Objective: find the thickness of a hydrogen-capped film with (110) faces at which the electron affinity of SiC (zinc blende) reaches 3.35 eV within 0.04 eV. Each run is a PBE calculation in GPAW. Runs are available only at the following settings: 6.2, 10.8, 15.5 and 20.1 Å.

The first run is made at 10.8 Å and gives 3.26 eV.

Result too low. To establish the direction, the next run is at 15.5 Å: 3.37 eV. This meets the target: at 15.5 Å the value is 3.37 eV. The search used two runs.